We want to find the biaxial strain in the (0001) plane at which ZrCdB2O6 (R-3) has a mean nearest-neighbour distance of 1.555 Å, to within 0.001 Å, using PBEsol calculations in SIESTA. Calculations are available only at the following settings: -1, 0, +1 and +2 %.

Starting at -1 %, the result is 1.547 Å.
The value so far is too low. Since stretching a crystal usually moves its atoms apart, the next setting to try is 0 %, which gives 1.551 Å.
From a linear estimate based on the last two runs, the target should be reached near +1.0 %. The closest setting we can use is +1 %, and it yields 1.555 Å.
With that, the target is met within the tolerance, and the search ends.